The question for Mo2Se3S (P3m1) is at which biaxial strain in the (0001) plane its band gap reaches 0.541 eV, within 0.030 eV. We answer it with GLLB-SC calculations in GPAW. The crystal structures were relaxed beforehand with rev-vdW-DF2, a different method from the one used for these values. The available settings are 0, +1, +2 and +3 %, and any answer must come from this list.

The search begins at 0 %, with a result of 1.242 eV. The first run already used the setting at the end of the range, and its value came out too high. Only settings on one side remain, so the next run used +1 %, which gave 0.998 eV. A linear estimate from the two most recent runs gives about +2.9 %. The nearest available setting is +3 %, which yields 0.554 eV. That meets the target of 0.541 eV within the tolerance, which ends the search after three runs.